### Memo: mean nearest-neighbour distance requirement and candidate selection among crystals of space group P-3m1 that contain nickel

Target: a mean nearest-neighbour distance of 2.407 Å, within 0.005 Å, among 8 crystals of space group P-3m1 that contain nickel. Each candidate is calculated in turn with SCAN in VASP 6.6.1. For guidance, the table gives the already known mean atomic mass of every candidate.

| candidate | mean atomic mass (u) |
|---|---|
| Ga3Ni2 | 65.3 |
| CoNi2Si6 | 38.3 |
| Ni2RuSi6 | 43.0 |
| Ca2MgNi3H9 | 19.3 |
| Ni2PtSi6 | 53.4 |
| Ni2IrSi6 | 53.1 |
| Al3Ni2 | 39.7 |
| NiCu2Ag | 73.4 |

Earlier results for crystals of space group P-3m1 that contain nickel show that those with a higher mean atomic mass mostly have a larger mean nearest-neighbour distance. This guides the choice of candidates.

1. First up is Ni2PtSi6, at 2.333 Å.
2. The value is below target. A higher mean atomic mass should help, so Ga3Ni2 (mean atomic mass 65.3 u) was run next and gives 2.407 Å.

This is the crystal the search was looking for, so it ends here.